The question is at which biaxial strain in the (110) plane the band gap of KMgF3 (cubic perovskite) reaches 9.083 eV, within 0.010 eV. Calculations with HSE06@PBE in GPAW provide the answer. The crystal structures used in these calculations had previously been relaxed with PBE. Only the settings -1, -0.5, 0, +0.5 and +1 % can be examined, as the runs are restricted to these values.

The value obtained at 0 %, the starting point, is 9.194 eV. To learn how the value responds, a second run at +0.5 % follows the first, too high, result. It gives 9.136 eV. A linear estimate based on the two most recent runs places the target near +0.96 %, so the next calculation is made at +1 %, the closest available setting. It yields 9.078 eV. This is close enough to the target of 9.083 eV, and the search ended after three runs.